Solution: a crystal among crystals that contain titanium with a set density

Among 11 crystals that contain titanium, we look for one with a density within 0.200 g/cm³ of 8.270 g/cm³. Calculations with PET-OMat-S in UPET 0.3.1 are run for one candidate at a time. Each candidate's mean atomic mass is already available, as the table shows.

| candidate | structure | mean atomic mass (u) |
|---|---|---|
| HfTiN2 | P2/m | 64 |
| Ti3Cu | Pm-3n | 52 |
| TiGa12 | Im-3 | 68 |
| TiNbMo2 | C2/m | 83 |
| Hf2TiO6 | C222 | 56 |
| HfTiV2O8 | Cm | 38 |
| Ti2SiPb3O9 | P4/mmm | 59 |
| Ti2SnB | P6_3/mmc | 56 |
| Hf2TiN3 | Immm | 74 |
| CaTi4S8 | R-3m | 38 |
| HfTi2GeO8 | P422 | 40 |

The choice is guided by earlier results for crystals that contain titanium, in which a higher mean atomic mass mostly comes with a higher density. Our first choice is Ti3Cu, and its density is 5.531 g/cm³. The value falls short of the target, which points to a crystal with a higher mean atomic mass. TiGa12 has 68 u, and its calculation gives 6.263 g/cm³. This is too low, so the next candidate should have a higher mean atomic mass: TiNbMo2, with 83 u. It gives 8.392 g/cm³. Since this result lies within the tolerance, this crystal is the one sought.